**Reaching a set mean nearest-neighbour distance in BN (P6_3/mmc) by adjusting the strain along [11-20] under uniaxial stress**

Which strain along [11-20] under uniaxial stress brings the mean nearest-neighbour distance of BN (P6_3/mmc) to 1.4405 Å, give or take 0.0010 Å? The answer comes from rev-vdW-DF2 calculations in Quantum ESPRESSO. The data set covers -2.4, -1.2, 0, +1.2 and +2.4 % and no intermediate settings.

The search opens with a run at 0 %, which gives 1.4501 Å.

The value so far is too high. Since stretching a crystal usually moves its atoms apart, the next run uses -1.2 %, which gives 1.4403 Å.

Since this lies within the tolerance of the target, no further runs are needed.